Which of 12 crystals that contain indium has a mean nearest-neighbour distance of 2.2586 Å, within 0.0400 Å? We calculate the mean nearest-neighbour distance with SevenNet-0 in SevenNet, one candidate at a time. Here is the mean atomic mass of each candidate, known before the search begins.

| candidate | mean atomic mass (u) |
|---|---|
| CaIn2SbP (P6_3mc) | 84.5 |
| Sc2InN3 (C2/m) | 41.1 |
| ScIn3N4 (P3m1) | 55.7 |
| InSb (zinc blende) | 118.3 |
| LiLa3In4 (I4mm) | 110.4 |
| Al2InBSb3P (Amm2) | 72.0 |
| Ba3SrIn4O10 (P1) | 62.2 |
| Al2GaInN4 (R3m) | 36.8 |
| MnAlInCu (P4mm) | 65.1 |
| AlIn4As5 (I-4) | 86.1 |
| Al4GaInN6 (P3m1) | 31.4 |
| GaIn3P4 (P3m1) | 67.3 |

For crystals that contain indium, earlier results point to a simple trend: the mean atomic mass and the mean nearest-neighbour distance tend to rise together, so a higher mean atomic mass mostly means a larger mean nearest-neighbour distance. That trend guides our choice.

We begin with Al4GaInN6, which gives 1.9280 Å. The result is below the target. We therefore move to a higher mean atomic mass and try ScIn3N4 (55.7 u), which gives 2.1491 Å. Joining the last two results with a straight line points to a mean atomic mass of about 67.7 u. Among the remaining crystals, GaIn3P4 is closest with 67.3 u. It yields 2.5050 Å. A straight line through the last two results puts the target at a mean atomic mass of about 59.3 u. Of the candidates left, Ba3SrIn4O10 comes nearest (62.2 u), and it gives 2.2304 Å. With that, this crystal meets the target of 2.2586 Å, and no further candidates need checking.